# The mean nearest-neighbour distance of AlB3As2N6 (P3m1) as a function of pressure

Calculations with GFN1-xTB in tblite were used to determine the pressure for which AlB3As2N6 (P3m1) reaches a mean nearest-neighbour distance of 1.709 Å, within 0.001 Å. The available runs are restricted to 0, 2, 4, 6 and 8 GPa, and intermediate settings were not computed.

At 0 GPa, the starting point, the result is 1.714 Å.
Given that pressure usually brings the atoms closer together, a value that is too high points toward 4 GPa, and the run there gave 1.709 Å.
With this the target of 1.709 Å is met within the tolerance, and the search is complete.